## Controlling the volume per atom of FeNiBP (Pm) with the pressure

Using SIESTA with LDA, we search for the pressure at which the volume per atom of FeNiBP (Pm) equals 9.188 Å³ to within 0.010 Å³. For this question, results are available only for 0, 2, 4, 6 and 8 GPa.

We start with 0 GPa and obtain 9.257 Å³. The result is too high. Physics helps with the next choice here: pressure lowers the volume per atom. Following this, we move to 2 GPa, which gives 9.186 Å³. This value is close enough to the target, so the search is finished.